Goal of this workflow: a mean nearest-neighbour distance of 2.0343 Å (within 0.0008 Å) for MgB2 (P6/mmm), reached by adjusting the strain along [1-100] under uniaxial stress. Each run is a PBE calculation in the unnamed code. Only the following settings are available for runs: 0, +1.5, +3 and +4.5 %.

We start at 0 % and get 2.0177 Å. The current result is too low. It is known that stretching a crystal usually moves its atoms apart, so the search continues with +1.5 %. This gives 2.0238 Å. A linear estimate from the last two runs suggests +4.1 %. The nearest setting on offer is +4.5 %, and it gives 2.0339 Å. The result falls within the tolerance, which completes the search.

The table below lists every run described above, in the order they were carried out.

| strain (%) | mean nearest-neighbour distance (Å) |
|---|---|
| 0 | 2.0177 |
| 1.5 | 2.0238 |
| 4.5 | 2.0339 |